## Screening crystals that contain arsenic for a chosen band gap

To find the crystal among 12 crystals that contain arsenic whose band gap is 1.432 eV, within 0.050 eV, the candidates were calculated one by one with GPAW 26.7.0 with local orbitals at the LDA level. All calculations were done on structures that had previously been relaxed with r2SCAN.

The mean atomic mass of every candidate is already known and is listed in the table below.

```
candidate     structure  mean atomic mass (u)
Al5Ga3As8            P1                    59
Al5As2P3             C2                    38
BeSnAs2           I-42d                    69
MgBeGe2As4          I-4                    60
MgBeSi2As4          I-4                    49
InAs        zinc blende                    95
AlGa2As3           P3m1                    65
MgBePb2As4          I-4                    93
GaAlAs2           I-42d                    62
AgHgAsS3             Cc                    80
AlGa2Sb2As         Imm2                    81
GaBAsP             P3m1                    47
```

Earlier results for crystals that contain arsenic show that those with a higher mean atomic mass mostly have a smaller band gap, and this trend was used to guide the choice of candidates.

I started with Al5Ga3As8, and its band gap comes out as 1.118 eV. Because the last result is too low, GaBAsP was taken next, as its mean atomic mass of 47 u is lower, and the calculation gives 0.000 eV. Contrary to the rule of thumb, the result for GaBAsP went away from the target, showing that the mean atomic mass is not all that counts, and so the search carries on. Because the last result is too low, Al5As2P3 was taken next, as its mean atomic mass of 38 u is lower, and the calculation gives 1.422 eV. This meets the target of 1.432 eV within the tolerance, so the search ends with this crystal after three runs.